Using LAK in VASP, I searched for the share of In replaced by Al that brings the band gap of GaIn3O6 (R3) to 2.803 eV, within 0.200 eV. All structures come from an earlier relaxation with PBE, and I used them as they were. The settings are limited to 0, 33.3, 66.7 and 100 %, so any run has to use one of them.

The first run, at 100 %, gave 5.641 eV.
Starting from the extreme setting gave a result above the target, so there was only one direction left to go. I moved to 33.3 %, and the result was 2.838 eV.
Since this lies within the tolerance, no further runs were needed. The search took two runs in total.